Which of 9 crystals that contain strontium has a band gap of 0.836 eV, within 0.100 eV? We calculate the band gap for one candidate at a time, using PBE in GPAW. Before these calculations, the structures had been relaxed with a different method, PBEsol. The mean atomic mass of each candidate is already known. It is listed below.

| candidate | mean atomic mass (u) |
|---|---|
| BaSrTi2O6 (Cm) | 41.7 |
| RbSr2AsI2 (P-6m2) | 98.2 |
| BaSrSn2O4 (P2_1) | 65.8 |
| BaSrHf2O6 (Cmmm) | 67.8 |
| Sr2Mn2ZnBi3 (I4mm) | 122.2 |
| Sr3GeO (Pm-3m) | 70.3 |
| SrNiAgP2 (I-4m2) | 63.2 |
| Sr2HfTiO6 (P4mm) | 49.8 |
| SrTiNi2Sb2 (R3m) | 82.7 |

Among crystals that contain strontium, a higher mean atomic mass mostly goes with a smaller band gap. This is known from earlier results. It guided my choice.

For Sr2Mn2ZnBi3, the first candidate, we get 0.000 eV. The result is below the target. The next candidate should have a lower mean atomic mass. We choose RbSr2AsI2, at 98.2 u. It gives 0.796 eV. This is within the tolerance. So this crystal is the one, found after two runs.